## The shear modulus of crystals that contain strontium: selection of a crystal with the wanted value

Sought is the crystal among 14 crystals that contain strontium with a shear modulus of 109.81 GPa, within 4.00 GPa. The shear modulus is calculated one candidate at a time with PBEsol in GPAW. From previous calculations, the formation energy is available for each candidate. These values are given below.

| candidate | structure | formation energy (eV/atom) |
|---|---|---|
| Sr2BiSbO6 | C2/m | -2.1143 |
| SrLi3GaTe4 | P-43m | -0.6973 |
| Sr3HfTi2O9 | P-3m1 | -3.2751 |
| SrLi2GeS4 | I-42m | -1.2884 |
| K5Sr2Bi3 | I4/mmm | -0.5555 |
| BaSrTi2O6 | Fm-3m | -3.2024 |
| SrFeO3 | cubic perovskite | -2.0653 |
| Sr2TiPbO6 | P4/mmm | -2.4204 |
| SrS | rock salt | -2.2025 |
| SrCaCd4P4 | C2/m | -0.6014 |
| SrTi2PbO6 | Pmm2 | -2.7964 |
| SrMo2PbO8 | I-4 | -2.2264 |
| SrZrSeO2 | P4/mmm | -2.5861 |
| SrAl2 | P6/mmm | -0.1993 |

In choosing among the candidates, use is made of the observation that, for crystals that contain strontium, a higher formation energy mostly goes with a lower shear modulus.

SrLi3GaTe4 is calculated first, giving 9.51 GPa. Too low. A lower formation energy is chosen next, that of Sr3HfTi2O9 (-3.2751 eV/atom), which yields 107.88 GPa. This matches 109.81 GPa within the tolerance, so the search is concluded with this crystal.